# Which value of the share of Ge replaced by Sn brings SiGe3O8 (C2/m) to the wanted band gap

To see where the band gap of SiGe3O8 (C2/m) comes to 1.546 eV within 0.050 eV, I varied the share of Ge replaced by Sn and calculated each case with PBEsol in GPAW. Any run I do has to be at one of 0, 33.3, 66.7 and 100 %, as no other settings are possible.

I began with 0 %, which gave 2.222 eV.

The value from my first run was too high, and that run had used the last setting available in that direction. That left one side only, so I tried 66.7 % and got 1.541 eV.

This meets the target of 1.546 eV within the tolerance, and I ended the search after two runs.